Target: a minimum direct gap of 2.855 eV ± 0.004 eV for Si3GeSn2N8 (Pm). Setting varied: strain along [001] under uniaxial stress. Method: mBJ, run in VASP. The geometries come from a prior relaxation with r2SCAN. Only the settings -2.4, -1.2, 0, +1.2 and +2.4 % are available for runs.

The first run, at 0 %, gives 2.838 eV. The value is below the target, but one run cannot show the direction. At +2.4 % the result is 2.865 eV. Drawing a straight line through the last two results puts the target near +1.5 %. The run at +1.2 %, the nearest setting, gives 2.856 eV. The result is close enough to 2.855 eV, and the search is complete after three runs.

Summary of all runs, in chronological order:

```
strain (%)  minimum direct gap (eV)
0                             2.838
2.4                           2.865
1.2                           2.856
```